## Screening crystals that contain iron by net spin moment per atom

Of 13 crystals that contain iron, one is sought whose net spin moment per atom is 1.224 μB, within 0.060 μB. Runs use PBE in VASP, one candidate after another.

From earlier calculations, the candidates have the following values of mean nearest-neighbour distance.

```json
[
  {"candidate": "Fe3Co2Pt (P4/mmm)", "mean nearest-neighbour distance (Å)": 2.4934},
  {"candidate": "TaFeO4 (Cmcm)", "mean nearest-neighbour distance (Å)": 1.8791},
  {"candidate": "Sc2FeCoO6 (R3)", "mean nearest-neighbour distance (Å)": 1.9642},
  {"candidate": "Fe2Ni3Pt3 (Cmmm)", "mean nearest-neighbour distance (Å)": 2.5998},
  {"candidate": "TmFe2Si2 (I4/mmm)", "mean nearest-neighbour distance (Å)": 2.4320},
  {"candidate": "Fe3CoNi2 (C2/m)", "mean nearest-neighbour distance (Å)": 2.4949},
  {"candidate": "FeCoPd2 (P4/mmm)", "mean nearest-neighbour distance (Å)": 2.6745},
  {"candidate": "ZnFe5O8 (F-43m)", "mean nearest-neighbour distance (Å)": 1.9636},
  {"candidate": "MnFeNi3PdPt2 (Amm2)", "mean nearest-neighbour distance (Å)": 2.5898},
  {"candidate": "Fe4CoNi2Cu (P4/mmm)", "mean nearest-neighbour distance (Å)": 2.5172},
  {"candidate": "Fe2SiO4 (spinel)", "mean nearest-neighbour distance (Å)": 1.7981},
  {"candidate": "Fe2SiGe (P2_1)", "mean nearest-neighbour distance (Å)": 2.3252},
  {"candidate": "MnFeAs2O6 (Cm)", "mean nearest-neighbour distance (Å)": 1.8608}
]
```

Earlier results suggest a rule for crystals that contain iron. Those with a larger mean nearest-neighbour distance mostly show a larger net spin moment per atom, and the next candidate is picked accordingly.

The first candidate is FeCoPd2, with a net spin moment per atom of 1.379 μB. That is too high, so next comes a crystal with a smaller mean nearest-neighbour distance: MnFeNi3PdPt2, at 2.5898 Å. It gives 1.219 μB. That result meets the target of 1.224 μB, and the search stops after two runs.